**Screening crystals of 5 elements for a target effective hole mass**

We look for a crystal among 10 crystals of 5 elements whose effective hole mass is 0.65 mₑ, to within 0.04 mₑ. Each candidate is calculated in turn with PBE+D3(BJ), using SIESTA. The table below gives the band gap of the candidates, as obtained in earlier calculations.

```json
[
  {"candidate": "AlGa3In4Se4S4", "structure": "Pm", "band gap (eV)": 0.84},
  {"candidate": "Al3Ga2InSe4S2", "structure": "Cm", "band gap (eV)": 1.25},
  {"candidate": "Mg2Zn3SnSe3S3", "structure": "P31m", "band gap (eV)": 1.07},
  {"candidate": "Al2GaIn3Se4S2", "structure": "Cm", "band gap (eV)": 0.96},
  {"candidate": "MgZnSiGeO6", "structure": "R3", "band gap (eV)": 3.36},
  {"candidate": "AlGaInSe2S", "structure": "Cm", "band gap (eV)": 1.14},
  {"candidate": "Al2GaInTeSe3", "structure": "Cm", "band gap (eV)": 1.04},
  {"candidate": "MgZnCdS2O", "structure": "Cmc2_1", "band gap (eV)": 1.34},
  {"candidate": "Zn6AlGa2BN8", "structure": "P1", "band gap (eV)": 0.87},
  {"candidate": "Al2GaInSb2As2", "structure": "Pmm2", "band gap (eV)": 0.30}
]
```

Among crystals of 5 elements, a larger band gap has mostly gone together with a larger effective hole mass in earlier results. The search uses this as a guide.

We start with Al3Ga2InSe4S2, which gives 0.36 mₑ.

To bring the value up, we go to a larger band gap. The candidate MgZnCdS2O, at 1.34 eV, gives 0.66 mₑ.

The search is complete after two runs, with this crystal as the result.